Crystals that contain gold selected by density

Calculations with PET-OMat-S in UPET, carried out for one candidate at a time, are used to find which of 11 crystals that contain gold has a density of 4.5 g/cm³ within 0.5 g/cm³. The candidates and their previously known mean atomic mass are as follows.

| candidate | mean atomic mass (u) |
|---|---|
| Au4W (I4/m) | 194.3 |
| Cs3RbAu7Sn2 (R3m) | 161.6 |
| Ag2Au (C2/c) | 137.6 |
| Ag5AuCl6 (R3) | 79.1 |
| K6InAuS4 (R-3) | 56.2 |
| AuBi (P4/mmm) | 203.0 |
| RbTl6Au4 (P-6m2) | 190.9 |
| HfAu2 (I4/mmm) | 190.8 |
| Cd3Ag2Au3Pd4 (P-3m1) | 130.8 |
| InAu2As2P (P3m1) | 114.9 |
| AgAuSn2 (P3m1) | 135.6 |

The choice of candidates rests on a trend seen in earlier results for crystals that contain gold, where a higher mean atomic mass mostly comes with a higher density.

Calculated first, Ag2Au has a density of 12.8 g/cm³. A result above the target calls for a crystal with a lower mean atomic mass. The next candidate, K6InAuS4 (56.2 u), gives 2.7 g/cm³. Following a straight line through the two most recent results leads to a mean atomic mass near 70.7 u. The next candidate is therefore Ag5AuCl6, at 79.1 u, giving 4.8 g/cm³. With its result inside the tolerance, this crystal is the one sought, and no further candidates are examined.